### Matching a prescribed formation energy within crystals of space group Cm

Calculations with PBE in CP2K 2026.2, carried out for one candidate at a time, are used to find which of 10 crystals of space group Cm has a formation energy of -0.579 eV/atom within 0.060 eV/atom.

From earlier calculations, the candidates have the following values of mean nearest-neighbour distance.

\begin{tabular}{lr}
\hline
candidate & mean nearest-neighbour distance (Å) \\
\hline
YGaN2 & 2.04 \\
GeSnSb2Te3Se2 & 2.81 \\
CdSiO3 & 1.81 \\
Ba3SrPb4 & 3.42 \\
YSc3GaN5 & 2.20 \\
TiTa5N3 & 2.14 \\
TaNbAs2P2 & 2.54 \\
La3LuO6 & 2.32 \\
Y2GaN3 & 2.11 \\
Al2In4As5P & 2.56 \\
\hline
\end{tabular}

Earlier results for crystals of space group Cm show that those with a larger mean nearest-neighbour distance mostly have a higher formation energy. This trend guides the choice of candidates.

The search begins with YSc3GaN5, whose formation energy comes out as -1.482 eV/atom.

This is too low, so a crystal with a larger mean nearest-neighbour distance is taken next: Al2In4As5P, whose mean nearest-neighbour distance is 2.56 Å. It gives -0.325 eV/atom.

A straight line through the last two results places the target at a mean nearest-neighbour distance of about 2.48 Å. Of the remaining candidates, TaNbAs2P2 comes closest (2.54 Å) and gives -0.602 eV/atom.

This crystal thus meets the target of -0.579 eV/atom within the tolerance and ends the search after three runs.